## Defect formation energy among hydrogen interstitials in crystals that contain sulfur

We looked for a crystal among 8 hydrogen interstitials in crystals that contain sulfur whose defect formation energy is 0.738 eV, with a tolerance of 0.020 eV. Each candidate was calculated in turn with SevenNet-l3i5 in SevenNet.

For each candidate, the maximum shift of a host atom is known from previous calculations:

| candidate | crystal structure | defect | max. shift of a host atom (Å) |
|---|---|---|---|
| MnS | R-3m | H interstitial, cell of 29 atoms | 0.19 |
| Zn2Cd3S5 | Cm | H interstitial, cell of 31 atoms | 0.36 |
| Zn4S3O | P-43m | H interstitial, cell of 33 atoms | 1.00 |
| CdS | zinc blende | H interstitial, cell of 33 atoms | 0.46 |
| MgCd2Te2S | I-4m2 | H interstitial, cell of 31 atoms | 0.93 |
| Cu2ZnSnS4 | I-4 | H interstitial, cell of 33 atoms | 0.52 |
| ZnS | zinc blende | H interstitial, cell of 33 atoms | 0.55 |
| Ge2TeS | Cm | H interstitial, cell of 37 atoms | 0.53 |

Our choice was guided by earlier results for hydrogen interstitials in crystals that contain sulfur, where those with a larger maximum shift of a host atom mostly have a lower defect formation energy.

1. The first candidate is the H interstitial in Cu2ZnSnS4, and its defect formation energy comes out as 0.510 eV.
2. Since this is too low, the next candidate should have a smaller maximum shift of a host atom. We chose the H interstitial in Zn2Cd3S5 (0.36 Å) and got 0.831 eV.
3. From a straight line through the last two results, the target lies at a maximum shift of a host atom of about 0.41 Å. The nearest candidate left is the H interstitial in CdS, with 0.46 Å, giving 0.725 eV.

This crystal fits the target of 0.738 eV, and the search ends after three runs.